Adjusting biaxial strain in the (0001) plane to set the band gap of AlBN2 (R3m)

The question was at which biaxial strain in the (0001) plane the band gap of AlBN2 (R3m) reached 2.86 eV, within 0.02 eV. It was answered with PBEsol calculations in VASP. Runs were available for -2, -1, 0, +1 and +2 %, and only for these.

A first run was made at 0 %. It gave 3.01 eV. The value was above the target. With one run only the direction was unknown, so -2 % was tried next, giving 2.81 eV. Since the results at -2 % and 0 % bracketed the target, the next run was at -1 %, which lies between them. The result was 2.92 eV. For the target of 2.86 eV, the search stopped at the neighbouring settings -2 % and -1 %, whose results lay on opposite sides of it and outside the tolerance. Of these, -2 % came closer, with 2.81 eV. A straight-line estimate between the two gave about -1.5 %.